## On the pressure needed for a given Young's modulus in NbAs (I4_1md)

Calculations with PBEsol in VASP are used to find at which pressure the Young's modulus of NbAs (I4_1md) comes to 251.3 GPa, within 1.0 GPa. Runs could be performed at 0, 2.5, 5 and 10 GPa and at no other settings.

The search begins at 0 GPa, which gives 242.9 GPa.
With the first run placed at the extreme end of the range and its result too low, the search could only move in one direction. 2.5 GPa was therefore tried next, giving 250.8 GPa.
That result is within the tolerance, and no further runs were needed.